Tuning the minimum direct gap of MgO (rock salt) by shear strain between [001] and [110]

The question was at which shear strain between [001] and [110] the minimum direct gap of MgO (rock salt) reaches 4.524 eV, within 0.010 eV. We answered it with PBEsol calculations in Quantum ESPRESSO. The possible settings were 0, +1.12, +2.25 and +3.38 %, and runs were restricted to these.

We started at 0 %, which gave 4.634 eV. After the first run at the end of the range gave too high a value, the only settings left were on one side of it. We ran +2.25 % next. The result was 4.545 eV. The step had been in the right direction but too small. A run further on, at +3.38 %, gave 4.496 eV. The search ended without a match. The target of 4.524 eV lay between the results for +2.25 % and +3.38 %, which are adjacent settings, yet both missed the tolerance. +2.25 % came closest at 4.545 eV. Linear interpolation put the target at about +2.7 %.